In this exercise, the pressure is varied until the lattice parameter a of SiO2 (P4_12_12) lies within 0.020 Å of 4.879 Å. The lattice parameter a is calculated with PET-OMAD-S in UPET. For this exercise, the available settings are limited to 0, 1.5, 3 and 6 GPa.

At 3 GPa, the first run gives 4.792 Å. So far the result is too low, and it is known that pressure usually shortens the lattice parameters. The search therefore continues with 0 GPa and obtains 5.037 Å. The last two runs, joined by a straight line, point to about 1.9 GPa. At 1.5 GPa, the nearest setting available, the result is 4.886 Å. That is close enough to 4.879 Å to lie within the tolerance, so the search stops after three runs.